I wanted one of 12 crystals of three elements with an effective hole mass of 0.86 mₑ, within 0.10 mₑ. The candidates were calculated one by one with r2SCAN in the unnamed code. For each candidate, the minimum direct gap is already available from earlier calculations:

\begin{tabular}{lrr}
\hline
candidate & structure & minimum direct gap (eV) \\
\hline
Lu2Si2O7 & C2/m & 5.31 \\
InBN2 & Cm & 1.20 \\
Al3As2P & Cmc2\_1 & 2.49 \\
TiSiC2 & R3m & 1.65 \\
BaBe3O4 & P-62c & 4.87 \\
TiAl2Ru & F-43m & 0.63 \\
Zn4BeSe5 & I-4 & 2.35 \\
Al7Sb6As & R3m & 0.82 \\
NbAsO4 & Cmmm & 0.81 \\
CaZnO2 & P-4m2 & 2.42 \\
In2AsP & I-42d & 0.54 \\
CsPbI3 & cubic perovskite & 1.71 \\
\hline
\end{tabular}

Earlier results for crystals of three elements show that a larger minimum direct gap mostly goes with a larger effective hole mass, so that's a useful guide for picking the next candidate.

CsPbI3 comes first, at 0.15 mₑ.

That's too low, so next is a crystal with a larger minimum direct gap: Al3As2P, at 2.49 eV. It gives 0.37 mₑ.

That's below the target. Next is BaBe3O4, whose minimum direct gap is larger at 4.87 eV, and it gives 1.63 mₑ.

After three runs, I have to report that the search came up empty. The results and the search rule both point to a minimum direct gap somewhere between 2.49 eV and 4.87 eV, and there's no untried candidate in that interval. Al3As2P's value of 0.37 mₑ was the nearest we got.